### Screening crystals that contain gallium for a target minimum direct gap

This section follows a search through 8 crystals that contain gallium for a minimum direct gap of 2.2 eV, with a tolerance of 0.1 eV, where each candidate was calculated in turn with r2SCAN in VASP 6.6.1. Each structure entered these calculations after a prior relaxation with PBEsol.

For every candidate, the table below gives the mean atomic mass, which was known beforehand.

| candidate | mean atomic mass (u) |
|---|---|
| Ga3SbAs2 (I-4m2) | 80.1 |
| Ga2B2PN3 (Amm2) | 29.3 |
| GaSb (wurtzite) | 95.7 |
| Y2GaInO6 (P-6m2) | 45.8 |
| GaInO3 (R-3) | 46.5 |
| ScGaO3 (P6_3/mmc) | 32.5 |
| Y3Sc2GaN6 (Cm) | 42.5 |
| GaInAsP (Pm) | 72.6 |

The choice of candidates was guided by a trend seen earlier for crystals that contain gallium: where the mean atomic mass is higher, the minimum direct gap is mostly smaller.

1. For GaSb, the first candidate, the calculated minimum direct gap is 0.4 eV.
2. Being too low, the result leads to GaInAsP, a candidate with a lower mean atomic mass of 72.6 u. Its calculation gives 0.8 eV.
3. The value is too low, which points to a crystal with a lower mean atomic mass, and GaInO3, whose mean atomic mass is 46.5 u, yields 2.6 eV.

No untried candidate lies in the range where the search now points. The results so far, read together with the guiding rule, indicate a mean atomic mass between 46.5 u and 72.6 u for the wanted crystal, and every candidate not yet computed lies outside it. The search therefore concludes here, with GaInO3 at 2.6 eV as the closest result.